## SrSnO3 (P4/mbm): matching a target mean nearest-neighbour distance by varying the biaxial strain in the (001) plane

The task was to set the biaxial strain in the (001) plane so that SrSnO3 (P4/mbm) had a mean nearest-neighbour distance of 2.1987 Å, within 0.0008 Å. Calculations with PBE in VASP answered it. The available settings were -0.8, 0, +0.8 and +1.6 %. No others could be used.

First we tried −0.8 %. That gave 2.1833 Å.

So far the result was too low. It is known that stretching a crystal usually moves its atoms apart. That pointed to 0 % as the next setting. The run gave 2.1903 Å.

We drew a straight line through the last two results. It hit the target near +0.96 %. We ran the closest setting, +0.8 %, and got 2.1953 Å.

A linear estimate put the target at about +1.34 %. The next run used +1.6 %, the nearest setting. Result: 2.1983 Å.

The target was 2.1987 Å, and this result fell within the tolerance. The search ended.

All runs described above are collected here, in the order in which they were done.

| strain (%) | mean nearest-neighbour distance (Å) |
|---|---|
| −0.8 | 2.1833 |
| 0 | 2.1903 |
| 0.8 | 2.1953 |
| 1.6 | 2.1983 |